**Tuning the maximum zone-centre phonon frequency without LO shift of InP (wurtzite) by varying the strain along [0001] under uniaxial stress**

In this example, the strain along [0001] under uniaxial stress is sought at which the maximum zone-centre phonon frequency without LO shift of InP (wurtzite) reaches 306 cm⁻¹, within 1 cm⁻¹. The question is answered by calculations with PBE in the unnamed plane-wave code. The choice of settings is limited, since a run can be set up only at 0, +1.5, +3 and +4.5 %.

At 0 %, the first run gives 314 cm⁻¹. A value that is too high was found at the first setting, which lies at the edge of the available range. All remaining candidates are on one side of it. +1.5 % is therefore chosen, and the result is 307 cm⁻¹. The required accuracy has been reached, and the search is finished with two runs.